The aim here is to find the strain along [11-20] under uniaxial stress at which the minimum direct gap of WMoTe3S (P3m1) reaches 0.66 eV within 0.01 eV, using LDA calculations in SIESTA 5.4.2. The geometries were taken from an earlier relaxation with rev-vdW-DF2. Runs are available at -2, -1, 0, +1 and +2 % and at no other settings, which means the setting in question can only be one of these.

The first run, at +1 %, gives 0.70 eV.

As the result is too high and the direction of change is not yet known, the next run is placed at 0 %, which yields 0.74 eV.

A linear estimate from the last two results places the target near +2.0 %. The closest setting available is +2 %, where the value is 0.66 eV.

Since the value is within the tolerance, the search ends at this run, having used three runs in total.